Finding the pressure at which BN (zinc blende) has the desired minimum direct gap

Calculations with PBE, run in FLEUR, are used to find the pressure that gives BN (zinc blende) a minimum direct gap of 8.97 eV within 0.01 eV. Before these calculations, the structures were relaxed with PBEsol, which is not the method used here. The available settings are limited to 0, 5, 10 and 20 GPa, and no runs can be made at other values.

A first run is made at 0 GPa. It gives 8.85 eV. The first value, obtained at the extreme setting, falls short of the target. Only one side is left open, and the next run, with 10 GPa, gives 8.97 eV. This value meets the tolerance, and no further runs are needed.